It is to be determined which of 14 crystals of three elements reaches a band gap of 1.404 eV, with a tolerance of 0.200 eV. The calculations are run one candidate at a time in ABINIT, with PW91. The crystal structures had been relaxed with PBE before these calculations. The table below gives the known mean atomic mass of every candidate.

| candidate | structure | mean atomic mass (u) |
|---|---|---|
| Zr2GeO6 | C2 | 39 |
| Cs6Br4O | R-3c | 103 |
| AlInO3 | R3c | 38 |
| Al3GaO6 | R-3 | 25 |
| TiTa2Si6 | C222 | 64 |
| ScInN2 | Cm | 47 |
| Ga3InO6 | Cm | 42 |
| ZnTl2I4 | P2_1 | 140 |
| Sc2Si2O7 | C2/m | 23 |
| MnCu3Sb2 | P4mm | 82 |
| Ga3AlN4 | Pm | 37 |
| ScVSi2 | Pmma | 38 |
| YPtBi | half-Heusler | 164 |
| ScInN2 | P-1 | 47 |

Previous calculations on crystals of three elements mostly show a smaller band gap for those with a higher mean atomic mass. The search was guided accordingly. For AlInO3, the first candidate, a band gap of 2.299 eV is calculated. The result is above the target. TiTa2Si6, whose mean atomic mass is higher (64 u), is calculated next, and 0.000 eV is obtained. Too low a value is found, so the search moves to a lower mean atomic mass. For Zr2GeO6, with 39 u, 4.489 eV is obtained. Since the value is too high, a higher mean atomic mass is looked for. ScInN2 (Cm) (47 u) is chosen and gives 1.497 eV. This crystal is therefore the one that was sought, and the search ends after four runs.